# Matching a required band gap across crystals that contain gallium

Which of the 9 crystals that contain gallium has a band gap of 0.7 eV, within 0.1 eV? To answer this, candidates were calculated one after another with PBE in CP2K. The crystal structures used in these calculations had previously been relaxed with PBEsol.

The mean atomic mass, which is already known for every candidate, is listed below.

| candidate | structure | mean atomic mass (u) |
|---|---|---|
| Mg2Sc2AlGaO8 | Pm | 25.94 |
| YAlGaInO6 | R3 | 39.64 |
| GaTlBi2 | P4/mmm | 173.02 |
| YAlGaN3 | P2_1 | 37.94 |
| Sc4AlGaN6 | P4/mmm | 30.05 |
| Sc2AlGaN4 | C2/m | 30.33 |
| Ga3AlAs4 | R3m | 66.98 |
| Al2GaInN4 | I-4 | 36.82 |
| Al2GaSbAs2N2 | P3m1 | 52.91 |

For crystals that contain gallium, previous calculations indicate that those with a higher mean atomic mass mostly have a smaller band gap, and the next candidate was chosen on this basis. The first candidate, YAlGaInO6, gave a band gap of 3.0 eV. To lower the value, a candidate with a higher mean atomic mass was selected. Ga3AlAs4, with 66.98 u, gave 0.7 eV. This crystal thus satisfies the target of 0.7 eV and concludes the search.